**Finding a crystal with a chosen change in volume per atom among gallium-doped crystals that contain nitrogen**

Which of 15 gallium-doped crystals that contain nitrogen had a change in volume per atom of 2.012 %, within 0.100 %? To find out, we calculated the change in volume per atom of one candidate at a time, using PBEsol in the unnamed code.

Before starting, we collected the distance to the site's neighbours of every candidate from earlier calculations, as shown in the following table.

| candidate | crystal structure | defect | mean distance to neighbours (Å) |
|---|---|---|---|
| AlN | wurtzite | Ga-doped, cell of 72 atoms | 1.94 |
| BN | wurtzite | Ga-doped, cell of 72 atoms | 1.79 |
| Si2Ge3SnN8 | Pm | Ga-doped, cell of 28 atoms | 1.90 |
| ZnSiN2 | I-42d | Ga-doped, cell of 40 atoms | 1.99 |
| SiGe5N8 | Pm | Ga-doped, cell of 28 atoms | 1.89 |
| Y2C3N6 | C2/m | Ga-doped, cell of 33 atoms | 1.73 |
| ZnCN2 | I-42d | Ga-doped, cell of 48 atoms | 2.08 |
| Y3InN4 | I4/mmm | Ga-doped, cell of 32 atoms | 2.41 |
| Zn3N2 | Ia-3 | Ga-doped, cell of 40 atoms | 1.99 |
| AgBC4N4 | P-43m | Ga-doped, cell of 40 atoms | 1.94 |
| Mg2InSbN4 | Pmn2_1 | Ga-doped, cell of 64 atoms | 1.98 |
| Ti2InN | P6_3/mmc | Ga-doped, cell of 32 atoms | 2.97 |
| Ge2SnN4 | P2_1/m | Ga-doped, cell of 42 atoms | 1.91 |
| CuBC4N4 | P-43m | Ga-doped, cell of 40 atoms | 1.87 |
| CuPN2 | I-42d | Ga-doped, cell of 32 atoms | 1.89 |

Our choice was guided by earlier results for gallium-doped crystals that contain nitrogen. In those, a larger distance to the site's neighbours had mostly come with a smaller change in volume per atom. Our first calculation was for Ga-doped CuBC4N4, which gave -0.378 %. Too low. We moved to a crystal with a smaller distance to the site's neighbours and chose Ga-doped Y2C3N6, at 1.73 Å. Its result was 2.072 %. Its result fell within the tolerance of the target, and we ended the search after two runs.